**Finding the biaxial strain in the (001) plane that gives AlGaIn2N4 (Cm) a chosen volume per atom**

The task is to find the biaxial strain in the (001) plane at which AlGaIn2N4 (Cm) has a volume per atom of 13.278 Å³, to within 0.020 Å³. The calculations use PBEsol in VASP 6.6.1. Only the following settings are available for runs: 0, +0.8, +1.6 and +2.4 %.

Starting at 0 %, we find 13.062 Å³. Here stretching a crystal usually gives it more volume. With the value so far too low, that places the next run at +1.6 %, and the result there is 13.292 Å³. That is within the tolerance, and the search is complete.